Finding a target maximum zone-centre phonon frequency without LO shift among crystals of three elements

We calculate the maximum zone-centre phonon frequency without LO shift of 11 crystals of three elements one by one with PET-OMat-S in UPET 0.3.1 until one lands within 10.00 cm⁻¹ of 563.31 cm⁻¹. Earlier calculations supply the volume per atom for every candidate. The table collects these values.

```
candidate           volume per atom (Å³)
CdHg5S6 (C2)                        26.2
Ti2NbN3 (I4/mmm)                    10.2
Al3Ni5Ge2 (P4/mmm)                  12.4
CoIr2Si6 (P-3m1)                    14.7
CoNi2Cu2 (R3m)                      11.1
V8Co3Ni (Pm-3m)                     14.3
Pt2GePb (Pmn2_1)                    19.4
LaAl2As2 (P-3m1)                    22.9
AlMo2B2 (Cmmm)                      11.1
Ti4MoN3 (P6_3/mmc)                  11.4
InPd4Bi (P-6m2)                     18.1
```

The choice draws on earlier results for crystals of three elements: where the volume per atom is larger, the maximum zone-centre phonon frequency without LO shift is mostly lower.

The first calculation, for InPd4Bi, returns a maximum zone-centre phonon frequency without LO shift of 171.71 cm⁻¹. Below target. Next comes Ti2NbN3, with a smaller volume per atom (10.2 Å³), and the result is 564.12 cm⁻¹. This crystal meets the target of 563.31 cm⁻¹, so the search ends after two runs.